# Finding the pressure for a target density of states near the Fermi level in Co4SnP (P-6m2)

For Co4SnP (P-6m2), the pressure is varied until the density of states near the Fermi level reaches 0.92 states/eV per atom, within 0.01 states/eV per atom. Each value comes from PBE in VASP. Only the settings 0, 4, 8 and 16 GPa are available for runs.

We start at 0 GPa and obtain 1.02 states/eV per atom.

4 GPa is tried next and gives 0.98 states/eV per atom. It was the only direction left, because the first run used an extreme setting and its value was too high.

From a linear estimate the target lies at about 10.0 GPa. Running at the nearest setting, 8 GPa, yields 0.97 states/eV per atom.

Not far enough yet. Going further, to 16 GPa, gives 0.92 states/eV per atom.

This matches the target of 0.92 states/eV per atom within tolerance. The search stops after four runs.

Below is the full list of runs described above, in chronological order.

| pressure (GPa) | DOS within 0.2 eV of the Fermi level (states/eV per atom) |
|---|---|
| 0 | 1.02 |
| 4 | 0.98 |
| 8 | 0.97 |
| 16 | 0.92 |